**Computational screening of crystals that contain aluminium by Young's modulus**

The aim is a Young's modulus of 278.4 GPa (within 8.0 GPa) among 15 crystals that contain aluminium. PET-OMAD-S+D3(BJ) calculations in UPET 0.3.1 treat one candidate at a time.

As a starting point, the table below gives the mean nearest-neighbour distance of each candidate from earlier calculations.

| candidate | mean nearest-neighbour distance (Å) |
|---|---|
| ScAlN2 (P4/mmm) | 2.126 |
| Al3In2P5 (Imm2) | 2.376 |
| Al5GaAs2P4 (Cm) | 2.359 |
| AlGa2Sb3 (P3m1) | 2.617 |
| Al2GaIn3Sb6 (Cm) | 2.668 |
| AlBAsN (P-6m2) | 1.872 |
| AlGa4Sb5 (R3m) | 2.615 |
| AlInAsP (Pmm2) | 2.427 |
| Al2GaSbAs2 (I-4m2) | 2.478 |
| ScAl3B4N8 (Pm) | 1.638 |
| AlIn3P4 (P-4m2) | 2.460 |
| AlGa3P4 (P-4m2) | 2.336 |
| Al3InAs2N2 (C2) | 2.074 |
| Al3In2As4P (Imm2) | 2.451 |
| Al5InP6 (P3m1) | 2.358 |

Among crystals that contain aluminium, a larger mean nearest-neighbour distance has mostly gone with a lower Young's modulus in earlier results. The choice of candidates follows this trend. Starting with AlBAsN yields 98.3 GPa. Next is ScAl3B4N8, whose mean nearest-neighbour distance of 1.638 Å is smaller. Its result is 273.5 GPa. Matching the target of 278.4 GPa, this crystal is the one sought, found after two runs.